**Locating a prescribed work function within films with (0001) faces**

Which of 14 films with (0001) faces has a work function of 4.767 eV, within 0.100 eV? The work function is calculated for one candidate at a time with PBE in SIESTA.

The mean nearest-neighbour distance of each candidate has been calculated before. The table that follows reports these results.

| candidate | crystal structure | film | mean nearest-neighbour distance (Å) |
|---|---|---|---|
| ScZn2Cd(0001) | – | 7 Å, Zn at the surface | 2.90 |
| AlGa2Pt2(0001) | – | 10 Å, Al at the surface | 2.60 |
| Zr3N2(0001) | R-3c | 10.4 Å | 2.19 |
| Ni3S2(0001) | R32 | 7.0 Å | 2.23 |
| MgTl2(0001) | – | 7 Å, Tl at the surface | 2.96 |
| AgAu(0001) | – | 10 Å, Au at the surface | 2.86 |
| Sn3F(0001) | – | 12 Å, H-capped, F at the surface | 2.42 |
| TiAg(0001) | – | 9 Å, Ag at the surface | 2.82 |
| Sn3Br(0001) | – | 12 Å, H-capped, Br at the surface | 2.71 |
| CuAu2(0001) | P-3m1 | 13.4 Å | 2.69 |
| Rh3W(0001) | P6_3/mmc | 8.7 Å | 2.60 |
| Mg15Cd2Ag3(0001) | – | 12 Å, Cd at the surface | 3.02 |
| Mg3Au(0001) | P6_3/mmc | 12.8 Å | 2.78 |
| In(0001) | R-3m | 22.7 Å | 3.35 |

Among films with (0001) faces, a larger mean nearest-neighbour distance has in earlier results mostly gone together with a smaller work function. The search draws on this tendency.

A first calculation for TiAg(0001) gives a work function of 3.660 eV. Too low a result points to a crystal with a smaller mean nearest-neighbour distance. The choice is Rh3W(0001), with 2.60 Å. It yields 4.998 eV. Since the value is too high, the next candidate should have a larger mean nearest-neighbour distance. For CuAu2(0001) (2.69 Å), the result is 4.821 eV. The tolerance is satisfied. The search ends with this crystal.